### Screening crystals of space group Fm-3m for a target net spin moment per atom

We search 12 crystals of space group Fm-3m for a net spin moment per atom of 0.52 μB, allowing a deviation of 0.09 μB. The calculations, one candidate at a time, use r2SCAN+rVV10 in the unnamed plane-wave code. Before starting, we gather the volume per atom of each candidate from earlier calculations in the following table.

| candidate | volume per atom (Å³) |
|---|---|
| La2ZrCoO6 | 12.905 |
| Fe7Ni | 11.778 |
| HfCoF6 | 16.039 |
| Fe7Ru | 12.430 |
| ZrVF6 | 16.704 |
| CoSnF6 | 15.651 |
| Ba2TaFeO6 | 13.237 |
| TiCoF6 | 14.335 |
| ZrNiF6 | 15.859 |
| ZrCoF6 | 16.178 |
| Li6MnCl8 | 17.732 |
| La2AlFeO6 | 11.347 |

We can guide the search with a trend seen in earlier results for crystals of space group Fm-3m: where the volume per atom is larger, the net spin moment per atom is mostly smaller.

1. Our first choice is Li6MnCl8. Its net spin moment per atom is 0.33 μB.
2. Too low. A crystal with a smaller volume per atom should bring us closer, so we try ZrVF6 with 16.704 Å³, which gives 0.00 μB.
3. Against our expectation, the result for ZrVF6 moved away from the target, a reminder that the volume per atom is only a rough guide. The search continues. Since we are below the target, the next candidate should have a smaller volume per atom. We choose CoSnF6, whose volume per atom is 15.651 Å³, and get 0.38 μB.
4. The result lies below the target. Following the rule of thumb, we pick a crystal whose volume per atom is smaller, namely TiCoF6 (14.335 Å³), and obtain 0.38 μB.
5. Because the value is below the target, we look for a smaller volume per atom and take Ba2TaFeO6 (13.237 Å³). Its result is 0.50 μB.

This crystal is therefore the one we were looking for, and the search ends here.